### Finding the share of Cd replaced by Mg that gives ZnCd2S3 (I-4m2) a chosen lattice parameter a

We want to find the share of Cd replaced by Mg at which ZnCd2S3 (I-4m2) has a lattice parameter a of 5.537 Å, give or take 0.005 Å. To find it, we run PBEsol calculations in VASP. The available settings are limited to 0, 25, 50, 75 and 100 %.

We start at 25 % and get 5.611 Å. Since the value is too high and one run shows no direction, we add a run at 0 %. It comes out at 5.641 Å. A straight line through the last two runs reaches the target at about 87 %. The nearest setting available is 75 %, which gives 5.558 Å. Drawing a straight line through the last two results, we expect the target near 94 %. We take the closest available setting, 100 %, and get 5.536 Å. This lies within the tolerance around the target of 5.537 Å, and the search stops after four runs.